# Finding the biaxial strain in the (0001) plane that gives In2SbAs (P3m1) the wanted density

The question is simple to state: what biaxial strain in the (0001) plane gives In2SbAs (P3m1) a density of 5.208 g/cm³, to within 0.010 g/cm³? Calculations with PBE in SIESTA 5.4.2 provide the answer. The settings at which I am able to carry out runs are 0, +1, +2 and +3 %.

I start with a run at 0 % and obtain 5.288 g/cm³. My result is too high at this point. Since stretching a crystal usually lowers its density, the next setting should be +2 %. It gives 5.136 g/cm³. If I draw a straight line through the last two results, it meets the target near +1.1 %. I run the closest available setting, +1 %, and obtain 5.211 g/cm³. This result lies within the tolerance of the target value, so no further run is needed.